**Searching crystals that contain calcium for a target volume per atom**

We have 12 crystals that contain calcium and want one whose volume per atom is 25.38 Å³, give or take 1.00 Å³. The volume per atom is calculated with PET-OMat-S in UPET, one candidate at a time. The mean atomic mass is already known for every candidate and is listed below.

| candidate | structure | mean atomic mass (u) |
|---|---|---|
| Ca3MnReSe7 | I4mm | 76 |
| Ca2NCl | R-3m | 32 |
| CaMgHN | C2 | 20 |
| Ca4As2O | I4/mmm | 47 |
| Ca2Sn | Pnma | 66 |
| CaLuScTe2Se2 | P2/m | 96 |
| Ca2Pb | antifluorite | 96 |
| CaTe | zinc blende | 84 |
| CaZnCdS3 | P3m1 | 52 |
| CaTiGa4 | P6/mmm | 61 |
| Ca2SnPb3Sb2 | P-4m2 | 133 |
| CaN2 | I4/mmm | 23 |

Previous calculations on crystals that contain calcium show a pattern: where the mean atomic mass is higher, the volume per atom is mostly larger as well. This steers our choice.

Our first calculation, for Ca2SnPb3Sb2, gives 29.35 Å³. The result is above the target, so the next pick has a lower mean atomic mass. That is CaLuScTe2Se2, with 96 u, and it gives 29.71 Å³. The rule of thumb did not hold for CaLuScTe2Se2, whose result is further from the target. Other factors besides the mean atomic mass play a part, so we keep going. To bring the value down to the target, we chose a crystal with a lower mean atomic mass, namely CaTe at 84 u. The result is 45.01 Å³. The result for CaTe moved away from the target, against the rule of thumb, so the mean atomic mass is not all that matters. We carry on with the search. To bring the value down to the target, we chose a crystal with a lower mean atomic mass, namely CaMgHN at 20 u. The result is 13.37 Å³. Drawing a straight line through the two latest results, the target should sit at a mean atomic mass of roughly 44 u. Among those left, Ca4As2O is nearest at 47 u. Its result is 23.06 Å³. The straight line through the last two results reaches the target at a mean atomic mass of about 53 u, so CaZnCdS3, with 52 u, is next. It comes out at 25.71 Å³. With that, we have found the crystal we wanted, and no further candidates need checking.